Calculations with PET-MAD-S 1.6, performed in UPET 0.3.1, are used to determine the biaxial strain in the (001) plane at which Ba2ZrTiO6 (Pmm2) attains a density of 5.974 g/cm³, to within 0.010 g/cm³. The set of settings at which calculations were possible is limited to 0, +1, +2 and +3 %.

Calculated at 0 %, the value is 6.061 g/cm³. The value obtained so far is too high. Since stretching a crystal usually lowers its density, the next run uses +1 %, which gives 5.981 g/cm³. Since this agrees with the target of 5.974 g/cm³ to within the tolerance, the search concludes after two runs.